### Search among crystals of space group Imm2 for a target maximum zone-centre phonon frequency without LO shift

To identify which of 10 crystals of space group Imm2 had a maximum zone-centre phonon frequency without LO shift of 216.08 cm⁻¹ within 20.00 cm⁻¹, the candidates were calculated individually with PET-OMat-S in UPET.

The table below gives the volume per atom of every candidate, as known from previous calculations.

| candidate | volume per atom (Å³) |
|---|---|
| Ta5MoC3N3 | 11.714 |
| HfWN2 | 11.096 |
| Ge3Sn3Pb4 | 35.244 |
| HfMoN2 | 11.079 |
| InB2Sb2As | 21.418 |
| Ca2MgCdPd | 26.015 |
| HfCrN2 | 10.536 |
| TiNb3N2 | 13.694 |
| AlIn2SbP2 | 27.476 |
| In2GeTe2S2 | 26.998 |

Among crystals of space group Imm2, a larger volume per atom had been found mostly to go with a lower maximum zone-centre phonon frequency without LO shift in earlier results. The search made use of this trend.

Starting with In2GeTe2S2, the calculation gave 266.24 cm⁻¹. To lower the result, a candidate with a larger volume per atom was selected, namely AlIn2SbP2 (27.476 Å³). It gave 354.76 cm⁻¹. Contrary to the rule of thumb, the calculation for AlIn2SbP2 led away from the target. The volume per atom was therefore not a complete guide. Being too high, the result led to the choice of Ge3Sn3Pb4, a crystal with a larger volume per atom of 35.244 Å³, which yielded 203.23 cm⁻¹. This crystal matched the target of 216.08 cm⁻¹, and the search ended after three runs.